Target: mean nearest-neighbour distance of SrCaZr2O6 (Imm2) equal to 2.0979 Å within 0.0030 Å, varying pressure. Method rigid-ion Morse, code LAMMPS. Only 0, 5, 10, 15 and 20 GPa can be run, and nothing in between.

Starting at 0 GPa gives 2.1612 Å. The value so far is too high. Since pressure usually brings the atoms closer together, the next setting to try is 5 GPa, which gives 2.1416 Å. Fitting a line through the last two results puts the target near 16.1 GPa. I ran the nearest setting, 15 GPa: 2.1101 Å. A straight line through the last two runs hits the target at about 18.9 GPa. The nearest available setting is 20 GPa, which gives 2.0969 Å. That is close enough to 2.0979 Å to be within the tolerance, so no further runs are needed.